Candidates from a set of 10 crystals that contain sulfur are calculated one at a time with MACE-MPA-0 in MACE, until one shows a mean nearest-neighbour distance of 2.568 Å within 0.030 Å. We list the known mean atomic mass of all candidates below.

| candidate | structure | mean atomic mass (u) |
|---|---|---|
| KNbS2 | P6_3/mmc | 49 |
| Sn3TeSeS | P3m1 | 99 |
| Hg2PbS3 | P-3m1 | 117 |
| Li4SiGeS6 | Cm | 27 |
| Ba3CaRu2S9 | P-3m1 | 63 |
| SrMgS2 | R-3m | 44 |
| GePb3Te2S2 | P4/mmm | 127 |
| KYHf2S6 | Amm2 | 68 |
| MgCu2SnS4 | P-3m1 | 50 |
| Mg6SeS5 | P3m1 | 32 |

We rely on earlier results for crystals that contain sulfur, in which a higher mean atomic mass mostly accompanies a larger mean nearest-neighbour distance, to select among the candidates.

For Li4SiGeS6, the first candidate, we obtain a mean nearest-neighbour distance of 2.245 Å. To bring the value up, we select KYHf2S6, whose mean atomic mass of 68 u is higher, and obtain 2.605 Å. The last two results place the target at a mean atomic mass of about 64 u on a straight line. Nearest among the remaining crystals is Ba3CaRu2S9 (63 u), which gave 2.601 Å. Since the result is too high, the next candidate has a lower mean atomic mass. For MgCu2SnS4 (50 u), we obtain 2.256 Å. Search terminated without result. From the results so far and the search rule, the sought crystal should have a mean atomic mass between 50 u and 63 u. None of the untried candidates falls in this interval. Closest value obtained: 2.601 Å, for Ba3CaRu2S9.